## Tuning the mean nearest-neighbour distance of CeIn5Rh (P4/mmm) by biaxial strain in the (001) plane

Calculations with MACE-MPA-0 in MACE are used to find the biaxial strain in the (001) plane that brings the mean nearest-neighbour distance of CeIn5Rh (P4/mmm) to 2.9159 Å, within 0.0030 Å. Calculations can be done at -3.6, -2.4, -1.2 and 0 % and at no other setting.

The search begins at 0 %, with a result of 2.9298 Å.

It is known that stretching a crystal usually moves its atoms apart. With the current value too high, the search continues at -2.4 %, which yields 2.8968 Å.

The last two runs, joined by a straight line, point to about -1.0 %. At -1.2 %, the nearest setting available, the result is 2.9178 Å.

The result lies close enough to 2.9159 Å, so the search stops after three runs.